This search looks for a crystal with a band gap of 4.135 eV, within 0.100 eV, among 8 crystals of space group R-3m that contain chlorine. Each candidate in turn gets an HSE06@PBE calculation in GPAW 26.7.0. All calculations use structures relaxed beforehand with rev-vdW-DF2.

For all candidates, the mean atomic mass is available beforehand, as listed below.

| candidate | mean atomic mass (u) |
|---|---|
| CdPtCl6 | 65.02 |
| CdCl2 | 61.10 |
| HgCl2 | 90.50 |
| CaCl2 | 36.99 |
| ZnCl2 | 45.43 |
| HfCdCl6 | 62.95 |
| Hf2CdGeCl12 | 60.46 |
| HfGeCl6 | 57.98 |

Among crystals of space group R-3m that contain chlorine, a higher mean atomic mass mostly goes with a smaller band gap, according to earlier results. The search uses this to choose among the candidates.

1. A calculation on CdPtCl6 opens the search and returns 3.007 eV.
2. To bring the result up toward the target, we choose a lower mean atomic mass: ZnCl2 with 45.43 u, giving 5.595 eV.
3. Joining the last two results by a straight line gives a mean atomic mass of roughly 56.48 u. We take HfGeCl6 (57.98 u), the nearest candidate left, and obtain 4.150 eV.

That identifies the crystal in question, which ends the search after three runs.